The question here is which biaxial strain in the (001) plane gives Zn2Hg2Te3Se (Pm) a strain normal to the plane of 1.342 %, within 0.100 %. It is answered by a series of PBE calculations in GPAW. Calculations are available only at the settings -2, -1, +1 and +2 %.

A first calculation at -1 % gives a value of 0.691 %. The value so far is too low. Since a crystal that is stretched in a plane usually gets thinner across it, the next run used -2 %, which gave 1.400 %.

This meets the target of 1.342 % within the tolerance, and the search concludes after two runs. Exactly 1.342 % would correspond, by interpolation between the runs, to about -1.92 %.